Locating a prescribed density among crystals of two elements

Question: which of the 11 crystals of two elements has a density of 4.873 g/cm³, within 0.200 g/cm³? The density is calculated with LDA in VASP 6.6.1, one candidate at a time.

The mean atomic mass of each candidate is already known:

| candidate | structure | mean atomic mass (u) |
|---|---|---|
| Ti3Sn | Cu3Au type | 65.58 |
| VS2 | CdI2 type | 38.35 |
| CuO | NiAs type | 39.77 |
| YbSn | P4/mmm | 145.88 |
| In3As | Cu3Au type | 104.85 |
| SrTe | rock salt | 107.61 |
| Ti3Si | P6_3/mmc | 42.92 |
| CdSe | P6_3mc | 95.69 |
| PbO | P4/nmm | 111.60 |
| PtSb2 | Pa-3 | 146.20 |
| YbC2 | I4/mmm | 65.69 |

Trend for crystals of two elements from earlier results: higher mean atomic mass, mostly higher density. The candidates are chosen accordingly.

The first candidate is YbC2. Its density: 8.469 g/cm³.

Too high, so a crystal with a lower mean atomic mass is next: VS2, with mean atomic mass 38.35 u. It gives 4.136 g/cm³.

The linear estimate for the mean atomic mass is about 43.00 u, and of the remaining candidates Ti3Si comes nearest, with 42.92 u. It gives 4.858 g/cm³.

This meets the target of 4.873 g/cm³, so the search ends with this crystal.